Reaching a wanted density in HfC (rock salt) by adjusting the biaxial strain in the (001) plane

For HfC (rock salt), we look for the biaxial strain in the (001) plane that brings the density to 12.898 g/cm³, allowing a deviation of 0.020 g/cm³, and we do so by running PBE calculations in Quantum ESPRESSO 7.5. In answering this, we are restricted to the settings at which a run can be made, namely -2.4, -1.6, -0.8 and 0 %.

The first run, at 0 %, gives 12.566 g/cm³. To correct a value that is too low, we use the fact that stretching a crystal usually lowers its density. It points to -0.8 % as the next setting, for which we find 12.725 g/cm³.

A linear estimate from the last two runs places the target near -1.67 %. The nearest setting we can use is -1.6 %, and there the calculation gives 12.888 g/cm³. This meets the target of 12.898 g/cm³ within the tolerance, which brings the search to an end.